# Adjusting pressure to reach a target minimum direct gap in Hf2TiO6 (P-3m1)

At which pressure does Hf2TiO6 (P-3m1) have a minimum direct gap of 2.11 eV, to within 0.01 eV? Calculations with PBEsol in the unnamed code are used to answer this. We can run the calculations at 0, 5, 10, 15 and 20 GPa, and at no other settings.

A first run at 5 GPa comes out at 2.04 eV.

Next comes 10 GPa, because the value is too low and one run alone does not tell which way to go. This gives 2.08 eV.

Following a linear estimate from the last two results, the target lies near 13.7 GPa, so the next run is at 15 GPa. It gives 2.12 eV.

The search is complete after three runs, since the value meets the tolerance.